Calculations with PBEsol in VASP serve to determine the biaxial strain in the (001) plane at which CdAgPO4 (Cmcm) reaches a density of 6.075 g/cm³, within 0.004 g/cm³. Calculations can be carried out only at the following settings: -1.5, -1, -0.5 and 0 %.

The search starts at -1 %, which gives 6.105 g/cm³. Because stretching a crystal usually lowers its density, a value that is too high indicates which side to search next. The choice is -0.5 %, giving 6.077 g/cm³. This is within the tolerance of the target, and the search ends.